**What biaxial strain in the (110) plane brings the volume per atom of Mg2NiAu (P4/mmm) to a target value**

At what biaxial strain in the (110) plane does Mg2NiAu (P4/mmm) get a volume per atom of 16.27 Å³, within 0.01 Å³? Calculations with PBE in Quantum ESPRESSO 7.5 answer that. Keep in mind that calculations could only be done for -1, -0.5, 0, +0.5 and +1 %.

At 0 %, the first calculation comes out at 16.20 Å³.

The value so far is too low. Since stretching a crystal usually gives it more volume, the next setting to try is +1 %, which gave 16.27 Å³.

That is within tolerance of the target, so the search stops here.